**Screening of crystals that contain silicon for a target Young's modulus**

Target: a Young's modulus of 129.5 GPa, within 9.0 GPa. Candidates: 16 crystals that contain silicon. Method: MACE-MPA-0 in MACE, one candidate per run.

Values of volume per atom for each candidate, from earlier calculations, are listed below.

```
candidate,structure,volume per atom (Å³)
LaGdRu4Si4,Cmmm,17.530
Pd3PtRu2Si3,Amm2,14.188
SiSn3O8,R-3,10.363
YMn6Si3Ge2Sn,P-6m2,14.599
SiSn2Pb7,R3m,38.392
Nb2MnSi6,C222,13.807
ZrTiMoSi6,P2,14.655
CoNiSiS4,Cm,16.295
Y2Si2O7,P2_1/m,13.344
Hf3NiSi4,Pm,16.095
CoRuSi2,P4/mmm,11.622
Co2PdSi6,P-3m1,13.998
ZrNiSi2,P4/mmm,14.292
Pt3RuSi2Ge2,Pm,15.589
NiIrSiGe,Pm,14.018
ZrSi2GeO8,P-1,9.577
```

The selection uses a trend from earlier results for crystals that contain silicon: where the volume per atom is larger, the Young's modulus is mostly lower.

The first candidate is CoRuSi2. Its Young's modulus comes out as 238.0 GPa.

Above target. Next is LaGdRu4Si4, with a larger volume per atom (17.530 Å³). Result: 176.9 GPa.

Since the value is above the target, SiSn2Pb7 is chosen next for its larger volume per atom of 38.392 Å³. It yields 20.1 GPa.

The search ends without a match. Based on the results so far and the selection rule, the wanted crystal should have a volume per atom between 17.530 Å³ and 38.392 Å³, but none of the remaining candidates falls in that range. The closest result was that of LaGdRu4Si4, at 176.9 GPa.